This entry identifies which of 13 crystals that contain zinc has an effective electron mass of 0.226 mₑ, within 0.010 mₑ. It calculates the effective electron mass for one candidate at a time with GLLB-SC in GPAW. A separate method, r2SCAN, supplies the relaxed crystal structures used here.

The following table gives the band gap of each candidate from earlier calculations.

| candidate | band gap (eV) |
|---|---|
| Mg3ZnCd4Te5Se3 (Pm) | 1.89 |
| Zn6WMoN8 (Pm) | 3.48 |
| Mg3Zn3Cd2S8 (Cmm2) | 3.93 |
| Zn4SeS3 (Cm) | 3.09 |
| Mg2Zn2SeS3 (P3m1) | 3.24 |
| ZnCdHgTe3 (Cm) | 0.69 |
| Zn3SeS2 (P3m1) | 2.58 |
| Zn8TeSe3S4 (P3m1) | 0.81 |
| MgZn3Cd4Te5Se3 (Pm) | 1.38 |
| MgZnCdHgTe4 (Aem2) | 1.39 |
| Zn2CdHgTe4 (Cm) | 0.83 |
| ZnCdHgTe3 (Imm2) | 0.64 |
| BaSrZnP2 (Cmc2_1) | 1.59 |

Among crystals that contain zinc, a larger band gap mostly goes with a larger effective electron mass, according to earlier results. The search uses this to choose candidates.

1. Zn3SeS2 comes first and gives 0.174 mₑ.
2. The value is too low, so Zn4SeS3, with a larger band gap of 3.09 eV, comes next and gives 0.178 mₑ.
3. Since the value lies below the target, the search picks Mg2Zn2SeS3, whose band gap of 3.24 eV is larger. It gives 0.229 mₑ.

The crystal therefore fits the target, which ends the search.